This entry determines, by PBEsol+D3(BJ) calculations in GPAW, the share of Pb replaced by Sn at which PbI2 (CdI2 type) attains a band gap of 1.602 eV within 0.020 eV. The structures used here had been relaxed beforehand with PBE+D3(BJ), not with the method of the calculations themselves. For this question I am restricted to runs at 0, 25, 50, 75 and 100 %.

I start at 0 % and obtain 2.062 eV. I began at an extreme setting, and the value came out too high. That leaves the settings on a single side, and of these I take 50 % next. The result is 1.784 eV. From the last two runs, a straight line points to about 83 %. At 75 %, the nearest available setting, the result is 1.687 eV. Drawing a straight line through the two latest results, I expect the target at roughly 97 %. The nearest setting I can use is 100 %. It gives 1.597 eV. This is within the tolerance, so I stop here.